Goal: among 9 crystals that contain titanium, a crystal with a volume per atom of 11.387 Å³ (within 0.200 Å³). Each candidate was run singly with PBEsol in the unnamed code. Candidates, with their mean atomic mass already known:

\begin{tabular}{lrr}
\hline
candidate & structure & mean atomic mass (u) \\
\hline
TiAlMo2 & P4/mmm & 66.7 \\
Ti2Al & P6\_3/mmc & 40.9 \\
Ca2TiVO6 & P4/mmm & 27.5 \\
TiNbAl6 & Cmmm & 37.8 \\
Ti2InB & P6\_3/mmc & 55.3 \\
TiFeO3 & R-3 & 30.3 \\
TiCoSb & half-Heusler & 76.2 \\
TiNbVN3 & I4mm & 39.0 \\
Zr3TiN4 & I4/mmm & 47.2 \\
\hline
\end{tabular}

For crystals that contain titanium, earlier results showed mean atomic mass and volume per atom rising together: where the mean atomic mass was higher, the volume per atom was mostly larger as well. The candidates were chosen accordingly. Started with TiNbVN3, which gave 9.508 Å³. Too low, so a crystal with a higher mean atomic mass was taken next: Zr3TiN4 (mean atomic mass 47.2 u). It gave 11.253 Å³. That matched the target of 11.387 Å³ within the tolerance, and the search among crystals stopped here.